Finding the biaxial strain in the plane normal to [001] that gives AgInTe2 (chalcopyrite) the wanted shortest interatomic distance

This entry searches for the biaxial strain in the plane normal to [001] at which the shortest interatomic distance of AgInTe2 (chalcopyrite) is 2.816 Å, allowing 0.002 Å. PBE calculations in the unnamed plane-wave code supply the values. The calculations can be set up at 0, +0.75, +1.5, +2.25 and +3 %, and at no other settings.

The first run, at 0 %, gives 2.813 Å. So far the result is too low. It is known that stretching a crystal usually moves its atoms apart. That points to +1.5 % as the next setting, and it gives 2.828 Å.

The results at 0 % and +1.5 % bracket the target. A run at +0.75 %, between the two, gives 2.821 Å. No setting reaches the target of 2.816 Å within the tolerance. The neighbouring settings 0 % and +0.75 % give results on either side of it, but neither is close enough. The closest is 0 %, with 2.813 Å. A straight line between the two results reaches the target at about +0.28 %.